The minimum direct gap of crystals of three elements: a targeted search

Calculations with G0W0@LDA in ABINIT 10.8.3 are used to identify which of 11 crystals of three elements has a minimum direct gap of 3.97 eV, within 0.20 eV. The candidates are treated one at a time. All values refer to crystal structures that had been relaxed with PBEsol in an earlier step. The table below lists the candidates together with their mean atomic masses, which are already known.

```
candidate         structure  mean atomic mass (u)
ZrSnO4                 Cmmm                    46
TaAlO4                 Cmmm                    45
Na2AgI3               P-3m1                    89
CaHfO3     cubic perovskite                    53
SnSiO4                  I-4                    35
NbTlO4                 Cmmm                    60
SnSiO4                 Cmmm                    35
BaLiBi                P-6m2                   118
KMgBi                P4/nmm                    91
CaMg2Sb2              P-3m1                    66
Al3As2P                P3m1                    44
```

The choice is guided by earlier results for crystals of three elements, in which those with a higher mean atomic mass mostly have a smaller minimum direct gap.

A first calculation for CaHfO3 yields 5.96 eV. The result lies above the target. Moving to a higher mean atomic mass, the next candidate is Na2AgI3, at 89 u, and it gives 3.86 eV. This identifies the crystal sought, after two runs.